For 12 sheets that contain tellurium, HSE03 calculations in VASP 6.6.1 determine the electron affinity one crystal at a time until one matches 4.8 eV within 0.1 eV. We take the crystal structures from relaxations carried out with PBE. Earlier calculations give the band gap of each candidate, listed below.

| candidate | band gap (eV) |
|---|---|
| In2TeSe | 1.889 |
| WTe2 | 1.353 |
| BiSbTe3 | 1.041 |
| GeTe | 1.042 |
| Ge2TeSe | 1.222 |
| GaTe | 1.918 |
| Hf2TeSeS2 | 0.427 |
| SbAsTe2Se | 0.930 |
| Sb2Te3 | 1.038 |
| GaBi2SbTe6 | 0.638 |
| Mo2TeS3 | 1.775 |
| MoTe2 | 1.384 |

The search draws on a trend from earlier results: sheets that contain tellurium with a larger band gap mostly have a smaller electron affinity. The search begins with Ge2TeSe, which gives 3.3 eV. That is too low, so the next candidate has a smaller band gap: Hf2TeSeS2, at 0.427 eV. It gives 4.8 eV. That matches the target of 4.8 eV within the tolerance, and the search ends after two runs.